Search among 14 crystals of three elements for a maximum zone-centre phonon frequency without LO shift of 752.36 cm⁻¹ (tolerance 20.00 cm⁻¹). Each candidate run separately, PET-OMat-S in UPET. Candidates with their volume per atom, as calculated before:

<table>
<tr><th>candidate</th><th>volume per atom (Å³)</th></tr>
<tr><td>Ti3TaC2 (P6_3/mmc)</td><td>13.037</td></tr>
<tr><td>Al4GaN5 (R3m)</td><td>10.873</td></tr>
<tr><td>Al5Sb3As2 (I-4m2)</td><td>27.429</td></tr>
<tr><td>PbSnS3 (R3m)</td><td>27.499</td></tr>
<tr><td>Zn2FeW (P4/mmm)</td><td>14.073</td></tr>
<tr><td>Cu2RhIr (P3m1)</td><td>13.325</td></tr>
<tr><td>Si6GeC7 (I-4m2)</td><td>10.706</td></tr>
<tr><td>Ni7IrSi8 (Cm)</td><td>12.458</td></tr>
<tr><td>B2PN (P-3m1)</td><td>7.828</td></tr>
<tr><td>GeSb2S4 (I-4m2)</td><td>23.492</td></tr>
<tr><td>Zr3VN4 (Cmmm)</td><td>11.424</td></tr>
<tr><td>HfZn2Ge (P4/mmm)</td><td>16.566</td></tr>
<tr><td>Nb2Co3Ni (P6_3/mmc)</td><td>12.777</td></tr>
<tr><td>Ga4As3P (Amm2)</td><td>23.057</td></tr>
</table>

For crystals of three elements, earlier results give a trend: where the volume per atom is larger, the maximum zone-centre phonon frequency without LO shift is mostly lower. The choice of candidates follows this.

1. The first candidate, Ni7IrSi8, gives 430.30 cm⁻¹.
2. Below target, so smaller volume per atom next: B2PN, volume per atom 7.828 Å³, gives 753.31 cm⁻¹.

This is the crystal sought. Search closed.